This exercise looks for a maximum atomic spin moment of 1.4 μB, within 0.2 μB, among 16 crystals of space group P6/mmm. Candidates are run one after the other with r2SCAN in VASP 6.6.1. All structures had been relaxed beforehand with PBEsol. The table below lists the density of states near the Fermi level of each candidate from earlier calculations.

```
candidate  DOS within 0.2 eV of the Fermi level (states/eV per atom)
GdNi5                                                          0.742
FeB2                                                           0.628
YRu3Pb2                                                        0.895
ScNi5                                                          0.724
YRu3Sn2                                                        0.822
FeGe                                                           0.559
NdIr3B2                                                        0.177
CaNi5                                                          0.891
ThNi5                                                          0.790
CoSi2                                                          0.981
GdCo3B2                                                        0.397
LaMn2Ni3                                                       0.519
LaMn2Ag3                                                       0.596
Ni                                                             1.402
NaRu3Si2                                                       0.697
ZnCo                                                           0.478
```

Within crystals of space group P6/mmm, earlier results show that the maximum atomic spin moment is mostly smaller when the density of states near the Fermi level is higher. Candidates are chosen with this in mind.

1. Starting with GdCo3B2, we get 6.8 μB.
2. The value is too high. CoSi2, with a higher density of states near the Fermi level of 0.981 states/eV per atom, comes next and gives 1.4 μB.

The search ends with this crystal, which meets the target after two runs.